Using UPET 0.3.1 with PET-OMAD-S, we change the strain along [0001] under uniaxial stress for MgZnO2 (P3m1) until its mean nearest-neighbour distance lies within 0.0004 Å of 1.9814 Å. The available settings are 0, +1.5, +3 and +4.5 %, and no others.

The run at 0 % comes first and returns 1.9728 Å. The current result is too low. Because stretching a crystal usually moves its atoms apart, the step goes to +3 %. It gives 1.9782 Å.

A straight line through the last two runs reaches the target near +4.8 %. The nearest available setting is +4.5 %, which gives 1.9812 Å. That meets the target 1.9814 Å within the tolerance. Search complete after three runs.